Calculations with LDA, run in SIESTA, are made one candidate at a time to find which of 10 crystals that contain tin reaches an estimated Vickers hardness of 5.83 GPa, within 0.10 GPa.

Below, the bulk modulus of each candidate is given as found in earlier calculations.

```
candidate    structure  bulk modulus (GPa)
SiSn          wurtzite                  64
Si5Sn             P3m1                  81
SiSn       zinc blende                  64
Si2GeSn          P-4m2                  72
Si5Sn3           P-43m                  71
SiSn              P3m1                  64
Si7Sn            I-42m                  85
Si6GeSn            R3m                  83
GeSn              Pmma                  54
SiSn            P6_3mc                  64
```

Earlier results for crystals that contain tin show that those with a higher bulk modulus mostly have a higher estimated Vickers hardness. This guides the choice of candidates. For Si6GeSn, the first candidate, the calculated estimated Vickers hardness is 8.06 GPa. Since the value is too high, we turn to SiSn (wurtzite), with a lower bulk modulus of 64 GPa. The result is 5.81 GPa. This crystal meets the target within the tolerance, which ends the search after two runs.